Matching a target band gap among crystals that contain magnesium

The search looked for a band gap of 4.90 eV, within 0.20 eV, among 12 crystals that contain magnesium. Each candidate was calculated in turn in GPAW at the GLLB-SC level. All crystals were taken in structures that had already been relaxed with LDA. Each candidate's mean atomic mass had been known before the search and is given here.

```
candidate           mean atomic mass (u)
Mg2SiGeN4 (Pc)                      25.7
MgCdTe2 (P3m1)                      98.0
MgPbTeSe (P3m1)                    109.5
MgHgSe2 (R3m)                       95.7
MgCd3O4 (P3m1)                      53.2
MgCdS2 (P3m1)                       50.2
MgZn2S3 (Cc)                        41.9
Mg2TiGeO6 (R3)                      26.5
MgSiO3 (R-3)                        20.1
MgZn3Cd2Se6 (P31m)                  76.6
BaMg2Bi2 (P-3m1)                   120.8
MgGeN2 (Pna2_1)                     31.2
```

Earlier results for crystals that contain magnesium showed that those with a higher mean atomic mass mostly had a smaller band gap, and this guided the choice of candidates.

The search began with MgCdS2, which gave 3.79 eV. To raise the value, MgGeN2 was calculated next, its mean atomic mass being 31.2 u and thus lower. The result was 4.92 eV. The crystal therefore met the requirement, and the search stopped here.